Target: a band gap of 0.725 eV for NaS (P-62m), to within 0.004 eV. Variable: strain along [1-100] under uniaxial stress. Calculations: PBE+D4, CP2K. Lattice parameters and atomic positions come from an earlier relaxation with PBE. Calculations are available only at -3, -2, -1 and 0 %.

Starting at 0 %, the value obtained is 0.749 eV. Run 1 was placed at a boundary setting and returned a value above the target. All remaining candidates lie on one side of it. The next run, at -1 %, returned 0.722 eV. This meets the target within the tolerance. No further runs were made.